The question addressed was which of 15 crystals that contain silver would have a formation energy of −2.40 eV/atom with a tolerance of 0.09 eV/atom. Calculations with PBE+U in VASP 6.6.1 were performed on one candidate at a time. For all candidates, the mean atomic mass was available beforehand. The values are listed below.

```
candidate    structure  mean atomic mass (u)
Mn4AgAu3O12       Im-3                 55.53
TiCrAg2O4         Imma                 47.45
CrAg4F7          F-43m                 51.37
Mn3CoAg2O8         R3m                 40.53
NiAg3B2O6       P2_1/c                 41.66
La4VAgO8          Cmmm                 60.17
Eu5Ag19B6       P6/mmm                 95.81
AlCoAg2F7         Imma                 39.51
MnAgOsO4        P4_122                 59.58
RbNiAgO2          Cccm                 56.81
Eu6Ag16C         Im-3m                115.20
Eu2CdAg2        P4/mbm                126.41
VMnAgO5         Pmn2_1                 36.72
MnFeAgO4          Pnma                 40.38
NaMnAgF6        P4_2nm                 33.31
```

Earlier results for crystals that contain silver showed that those with a higher mean atomic mass mostly had a higher formation energy, and this guided the choice of candidates. For CrAg4F7, the first candidate, the calculated formation energy was −1.80 eV/atom. As the value exceeded the target, the next candidate was NaMnAgF6, whose mean atomic mass was lower at 33.31 u. The result was −2.43 eV/atom. This crystal satisfied the requirement of −2.40 eV/atom, and the search closed after two runs.